The question here concerns Cs2Tl2I3Cl3 (R3m): for what biaxial strain in the (0001) plane is its minimum direct gap equal to 1.047 eV, within 0.009 eV? I address it with PBE, as implemented in VASP. The crystal structures used here had previously been relaxed with PBEsol. The available data are limited to the settings -1, -0.5, 0, +0.5 and +1 %.

At -0.5 %, the starting point, the result is 0.930 eV. Being below the target, this result calls for a second run to establish the direction. At 0 % I obtain 0.976 eV.

From the last two runs, a linear estimate puts the target at roughly +0.77 %. At +1 %, the nearest available setting, the result is 1.067 eV. Because 0 % and +1 % give results on opposite sides of the target, I next ran at +0.5 %, which lies between them, and found 1.023 eV. The closest I can get is +1 %, which gives 1.067 eV. The target of 1.047 eV lies between the results for +0.5 % and +1 %, neighbouring settings with no other available setting between them, and neither is within the tolerance. Joining the two results by a straight line, I find the target at about +0.77 %.